# Share of Cu replaced by Mn needed for a chosen density of states near the Fermi level in Cu3Sn (P6_3/mmc)

We look for the share of Cu replaced by Mn at which Cu3Sn (P6_3/mmc) has a density of states near the Fermi level of 0.329 states/eV per atom. A deviation of up to 0.003 states/eV per atom is accepted. Each run is a PBEsol calculation with the unnamed code. Runs are only possible at 0, 5.56, 8.33 and 16.67 %.

The first run, at 5.56 %, gives 0.320 states/eV per atom.

We are below the target. With one point the direction is unclear, so the next run is at 8.33 %. It yields 0.327 states/eV per atom.

The result falls within the tolerance. The search is done, with two runs in total.